I search 14 crystals that contain titanium for a maximum zone-centre phonon frequency without LO shift of 404.1 cm⁻¹, allowing 20.0 cm⁻¹. One candidate at a time, I compute the maximum zone-centre phonon frequency without LO shift with PET-MAD-S 1.6 in UPET. I start from the mean nearest-neighbour distances found in earlier calculations, listed here for each candidate.

| candidate | mean nearest-neighbour distance (Å) |
|---|---|
| TiTaAlRu (P4mm) | 2.69 |
| HfTi2NbSi4 (Pmmm) | 2.60 |
| BaSrTi2O6 (P4/mmm) | 2.13 |
| Ti2W5 (Fmmm) | 2.74 |
| HfTiVN3 (P3m1) | 2.13 |
| ZrTi2WGe4 (I-4m2) | 2.57 |
| TiVCN (P4/mmm) | 2.10 |
| ZrTiNb2N4 (C2/m) | 2.17 |
| TiNbN2 (C2/m) | 2.13 |
| ZrHfTiN3 (P3m1) | 2.21 |
| TiNbAlC (P6_3mc) | 2.31 |
| HfTi2N3 (I4/mmm) | 2.10 |
| ZrTiO4 (P2/c) | 1.95 |
| TiTaMoSi6 (P2) | 2.53 |

I choose using a trend from earlier results for crystals that contain titanium: where the mean nearest-neighbour distance is larger, the maximum zone-centre phonon frequency without LO shift is mostly lower. My first choice is ZrTiO4, which gives 795.7 cm⁻¹. The result is above the target. Next I try ZrTi2WGe4, whose mean nearest-neighbour distance is larger (2.57 Å), and obtain 313.2 cm⁻¹. A linear estimate from the last two results gives a mean nearest-neighbour distance of about 2.45 Å. The closest remaining candidate is TiTaMoSi6 (2.53 Å), which yields 398.2 cm⁻¹. The result is within the tolerance, so this is the crystal I wanted.